# Tuning the volume per atom of BeSO4 (I-4) through the biaxial strain in the (001) plane

Which biaxial strain in the (001) plane brings the volume per atom of BeSO4 (I-4) to 11.08 Å³, give or take 0.03 Å³? Runs with LDA in VASP 6.6.1 settle it. The available runs cover -2, -1, 0, +1 and +2 % and nothing in between.

We start at 0 % and obtain 11.23 Å³.
The value so far is too high. Since stretching a crystal usually gives it more volume, the next setting to try is -2 %, which gives 10.92 Å³.
A straight line through the last two runs reaches the target at about -1.0 %. The nearest available setting is -1 %, which gives 11.07 Å³.
The value meets the target of 11.08 Å³ within the tolerance. The search is complete after three runs.